Which of 10 crystals of space group Cm has a band gap of 2.5 eV, within 0.1 eV? The band gap is calculated with PBE in GPAW, one candidate at a time. All calculations used structures relaxed earlier with PBEsol.

For all candidates the mean atomic mass is known and listed below.

```
candidate    mean atomic mass (u)
Mg2GeSe2O2                  44.45
LuAl2InO6                   43.97
AlGa3Bi2SbP                100.86
ScGa2B3N6                   25.07
ZrHfTi2O8                   41.12
AlGaInP3                    50.74
GeSnPb5C5                  107.28
ZrHf5Ga2N2                 115.11
Ta3VSe10                    98.82
AlGa4InAs6                  72.52
```

The choice is guided by earlier results for crystals of space group Cm: a higher mean atomic mass usually comes with a smaller band gap.

The search starts with AlGa4InAs6, which gives 0.5 eV. The result lies below the target, so ScGa2B3N6 is tried next, as its mean atomic mass is lower (25.07 u). It gives 2.5 eV. This meets the target within the tolerance, so the search ends here with this crystal.